The task: find which of 11 films that contain gallium reaches an electron affinity of 3.14 eV, within 0.05 eV, calculating one candidate at a time with vdW-DF-cx in SIESTA. These calculations use structures previously relaxed with PBEsol.

Known values of band gap from earlier calculations:

| candidate | crystal structure | film | band gap (eV) |
|---|---|---|---|
| CsGaSe3(010) | P2_1/c | 12.8 Å | 2.0 |
| GaBSbN(11-20) | P3m1 | 3.4 Å | 1.5 |
| Al2Ga3SbAs4(11-20) | R3m | 4.1 Å | 1.7 |
| GaIn3As4(010) | Cm | 10.6 Å | 0.8 |
| Ga2PN(11-20) | R3m | 3.5 Å | 2.5 |
| AlGa4P5(11-20) | R3m | 5.8 Å | 0.4 |
| GaInSbAs(11-20) | P3m1 | 8.6 Å | 1.2 |
| Al2GaInP4(010) | Cm | 9.8 Å | 1.0 |
| GaN(10-10) | wurtzite | 8.3 Å | 1.7 |
| GaInS3(10-10) | R32 | 3.7 Å | 1.9 |
| Ga3AsP2(100) | Cmc2_1 | 5.8 Å | 1.0 |

Among films that contain gallium, a larger band gap mostly goes with lower values of electron affinity, according to earlier results. The search uses this.

Calculated first, AlGa4P5(11-20) gives 4.98 eV.

The value is too high, so GaInS3(10-10) is tried next for its larger band gap of 1.9 eV. It gives 4.26 eV.

This is more than the target, which points toward a larger band gap. Ga2PN(11-20), with 2.5 eV, gives 3.12 eV.

Being close enough to 3.14 eV, this crystal ends the search.